This search looks for the strain along [110] under uniaxial stress that gives PbTe (rock salt) a band gap of 1.31 eV ± 0.02 eV. The runs are made with TASK in VASP 6.6.1. All calculations start from structures relaxed with HSE06. Results can be obtained at 0, +1.5, +3 and +4.5 % only.

At +3 %, the first calculation gives 1.45 eV. The result lies above the target. The direction is not yet known from a single run. A second run at 0 % gives 1.73 eV. A straight line through the last two runs reaches the target near +4.5 %. The nearest available setting is +4.5 %, which gives 1.31 eV. The result is close enough to the target. No further runs are needed.